**Which of the crystals of space group Cm that contain selenium has the wanted band gap**

Question: which of 13 crystals of space group Cm that contain selenium has a band gap of 0.17 eV, within 0.04 eV? The band gap is calculated with PBEsol+D3(BJ) in GPAW, one candidate at a time. Relaxation of the structures was done first, with r2SCAN+D3(BJ).

For all candidates, the mean atomic mass is already available:

| candidate | mean atomic mass (u) |
|---|---|
| GaIn3Te2SeS | 98 |
| SnSeS | 77 |
| Ga3InTe2SeS | 86 |
| Ga4TeSeS2 | 69 |
| BiSbTe2Se | 133 |
| GaAuSeS | 94 |
| Al8Te2Se3S3 | 50 |
| Al2Ga4Se3S3 | 55 |
| BiSbSe3 | 114 |
| Ga4In2Se3S3 | 70 |
| GeSnBi4Se8 | 119 |
| Ga2InTeSe2 | 90 |
| Ga2In2Te2SeS | 92 |

Guide: among crystals of space group Cm that contain selenium, earlier results link a higher mean atomic mass with a smaller band gap in most cases.

Ga4TeSeS2 is calculated first and gives 0.93 eV.

The value exceeds the target, so the choice moves to a higher mean atomic mass. GeSnBi4Se8 (119 u) gives 0.16 eV.

The search is over: this is the crystal sought. Total: two runs.